For Na2O (antifluorite), the shear strain between [001] and [110] is varied until the mean nearest-neighbour distance lies within 0.002 Å of 2.382 Å. The mean nearest-neighbour distance at each setting is calculated with PBEsol in GPAW. Runs are available only at 0, +1.5, +3 and +4.5 %.

Run 1 at 0 %: 2.395 Å. The starting run, at the edge of the range, returned a value above the target. This leaves settings on a single side. The run with +3 % follows and yields 2.367 Å. From the last two runs, a straight line places the target at roughly +1.4 %, so the nearest available setting, +1.5 %, is run next and gives 2.381 Å. This is within the tolerance, and the search ends.